This part records a search among 11 crystals of space group Imm2 for an effective hole mass of 0.27 mₑ, within 0.06 mₑ. Each candidate was calculated on its own with GLLB-SC in GPAW 26.7.0. I took the crystal structures as relaxed with r2SCAN and did not relax them again. From earlier calculations I already have the minimum direct gap of every candidate. They are listed here:

<table>
<tr><th>candidate</th><th>minimum direct gap (eV)</th></tr>
<tr><td>BaGe6N8</td><td>4.99</td></tr>
<tr><td>Si3Ge5Sn2</td><td>0.64</td></tr>
<tr><td>MgCd2SeS2</td><td>3.05</td></tr>
<tr><td>SrGe6N8</td><td>5.19</td></tr>
<tr><td>ZnCd2Te2Se</td><td>1.20</td></tr>
<tr><td>Ta3N5</td><td>2.81</td></tr>
<tr><td>ZnCdHgTe3</td><td>0.64</td></tr>
<tr><td>B3SbAs2</td><td>1.78</td></tr>
<tr><td>B3As2N</td><td>0.94</td></tr>
<tr><td>CaGe6N8</td><td>5.21</td></tr>
<tr><td>ZnCd2SeS2</td><td>2.20</td></tr>
</table>

In my earlier results for crystals of space group Imm2, those with a larger minimum direct gap mostly also have a larger effective hole mass. I used this to guide the choice, but only within crystals of space group Imm2.

I started with Ta3N5, whose effective hole mass came out as 0.75 mₑ. Since the result was too high, the next candidate needed a smaller minimum direct gap. I chose B3SbAs2, with 1.78 eV, and got 0.23 mₑ. Since this result is within the tolerance, I stopped here. This is the crystal the search was for.